Using PBEsol in VASP, we calculate the maximum gap near the Fermi level of 11 tin-doped crystals one by one until one reaches 0.651 eV, within 0.090 eV.

For each candidate, the distance to the site's neighbours is already known from previous calculations:

```
candidate   crystal structure                                                               defect  mean distance to neighbours (Å)
GaP                     I-4m2  Sn-doped, +2.4% biaxial strain in the (001) plane, cell of 32 atoms                           2.5277
ScN                  P6_3/mmc                                           Sn-doped, cell of 32 atoms                           2.1727
Al2GaAsP2                Imm2                                           Sn-doped, cell of 30 atoms                           2.5627
Al3In3AsP5               P3m1                                           Sn-doped, cell of 48 atoms                           2.5806
TiCoSb                    R3m    Sn-doped, −2% biaxial strain in the (111) plane, cell of 24 atoms                           2.5295
LaPtSb           half-Heusler                                           Sn-doped, cell of 24 atoms                           2.9088
Ba2ZrHfO6              P4/mmm                                           Sn-doped, cell of 40 atoms                           2.0798
AlInAsP                  Pmm2                                           Sn-doped, cell of 32 atoms                           2.6408
ScBiO3                    R3c                                           Sn-doped, cell of 30 atoms                           2.0955
NbVO5                    Pnma                                           Sn-doped, cell of 28 atoms                           1.9132
Ba2ZrTiO6                P4mm                                           Sn-doped, cell of 40 atoms                           2.0637
```

To choose among the candidates, we use what earlier results for tin-doped crystals show: a larger distance to the site's neighbours mostly comes with a smaller maximum gap near the Fermi level.

First calculated is Sn-doped NbVO5, and the result is 2.016 eV. The value is too high. A larger distance to the site's neighbours should help, so Sn-doped ScN (2.1727 Å) is next. Its result is 0.605 eV. This is close enough to 0.651 eV, so this crystal is the answer to the search.